**Searching films that contain gallium for a target ionisation energy**

The target is an ionisation energy of 8.6 eV, with a tolerance of 0.1 eV. There are 11 films that contain gallium to choose from. Each ionisation energy comes from an LDA calculation in VASP 6.6.1.

Earlier calculations give the mean nearest-neighbour distance for every candidate. They are listed here.

| candidate | crystal structure | film | mean nearest-neighbour distance (Å) |
|---|---|---|---|
| GaBP2(11-20) | R3m | 7.0 Å | 2.0200 |
| GaAgO2(11-20) | P3m1 | 7.7 Å | 1.9069 |
| GaPO4(110) | C222_1 | 4.8 Å | 1.5880 |
| Sc3Ga2N5(100) | C2/m | 10.4 Å | 2.0571 |
| GaN(110) | zinc blende | 11.0 Å | 1.8956 |
| GaInSbAs(11-20) | R3m | 8.5 Å | 2.5432 |
| AlGaInAs3(11-20) | – | 8 Å, As at the surface | 2.4508 |
| Ga3SbP2(11-20) | P3m1 | 6.0 Å | 2.3739 |
| Ga2O3(100) | C2/m | 11.8 Å | 1.8513 |
| GaAl3As4(010) | Cm | 9.9 Å | 2.4174 |
| GaAlSb2(11-20) | R3m | 4.3 Å | 2.5921 |

Candidates are chosen with one trend in mind. In earlier results for films that contain gallium, those with a larger mean nearest-neighbour distance mostly show a lower ionisation energy. For Ga3SbP2(11-20), the first candidate, the ionisation energy is 5.3 eV. The result is below the target. The next candidate should have a smaller mean nearest-neighbour distance. That is GaPO4(110), at 1.5880 Å, which gives 8.6 eV. The result is within the tolerance of the target. This crystal is the answer, found after two runs.